### Finding the thickness of a film with (110) faces that gives CdS (zinc blende) the wanted band gap

We looked for the thickness of a film with (110) faces at which the band gap of CdS (zinc blende) comes to 1.464 eV, give or take 0.040 eV. All runs were done with PBE in Quantum ESPRESSO. Keep in mind that results exist only at 4.2, 8.4, 12.6 and 16.8 Å.

A first calculation at 4.2 Å comes out at 2.091 eV.

An extreme setting was tried first. The value there is too high. Only one direction is left open. Setting 12.6 Å is run next. It yields 1.479 eV.

That is within the tolerance, so the search stops here.